# Looking through crystals that contain mercury for the target formation energy

Which of 10 crystals that contain mercury reaches a formation energy of -0.49 eV/atom, within 0.01 eV/atom? We compute candidates one by one using r2SCAN in VASP. The table below gives the mean atomic mass, known in advance, for each candidate.

| candidate | mean atomic mass (u) |
|---|---|
| Ag2HgSiTeSe2O (Cm) | 93.24 |
| CdHg3TeSeS2 (Amm2) | 123.11 |
| CdHgSn2Se2 (Pccm) | 118.06 |
| MgHgO2 (Pmmn) | 64.22 |
| CdHg4Se5 (Imm2) | 130.96 |
| Hg4PbSe2S3 (I4mm) | 126.37 |
| Hg2Pb4SeS5 (P3m1) | 122.44 |
| Cd3Hg3SeS5 (P3m1) | 98.19 |
| Hg4TeSeS2 (Amm2) | 134.13 |
| Au2HgSiTe4 (I-42m) | 141.63 |

For crystals that contain mercury, earlier results link a higher mean atomic mass to a higher formation energy in most cases. That guides which candidate comes next.

The calculation for CdHg3TeSeS2, our first pick, gives -0.30 eV/atom. Above target, so a lower mean atomic mass is next: CdHgSn2Se2 (118.06 u) gives -0.24 eV/atom. CdHgSn2Se2 breaks the expected trend and moves the value away from the target. We note that the mean atomic mass is not everything and continue. We need a lower value and turn to Ag2HgSiTeSe2O, with a lower mean atomic mass of 93.24 u. It returns -0.48 eV/atom. This crystal is the one the search looks for, so it stops here.